The task is to find the biaxial strain in the (100) plane at which the density of NiPtIr2Si4 (Pm) reaches 10.847 g/cm³, within 0.020 g/cm³. Calculations with SevenNet-0 in SevenNet answer it. Only -1.2, 0, +1.2 and +2.4 % can be used. Other settings are not available for runs.

The search starts at 0 %. The result is 11.109 g/cm³.

So far the result is too high. Since stretching a crystal usually lowers its density, the search moves to +1.2 %. That run gives 10.984 g/cm³.

A straight line through the last two runs reaches the target at about +2.5 %. The nearest available setting is +2.4 %. It gives 10.847 g/cm³.

The target is met. The search ends here, after three runs.